The aim was to find the biaxial strain in the (001) plane at which the band gap of TaVO5 (Pmc2_1) reached 1.66 eV, within 0.02 eV. This was done with LDA calculations in VASP 6.6.1. Before these calculations, the structures had been relaxed using PBEsol. The calculations were restricted to the settings 0, +1.5, +3 and +4.5 %, and no other values were accessible.

A first run was made at +1.5 % and gave 1.55 eV.

The value lay below the target, but one run did not indicate the direction of change. A second run at 0 % gave 1.66 eV. That value was close enough to 1.66 eV, and no further runs were made. In total the search took two runs.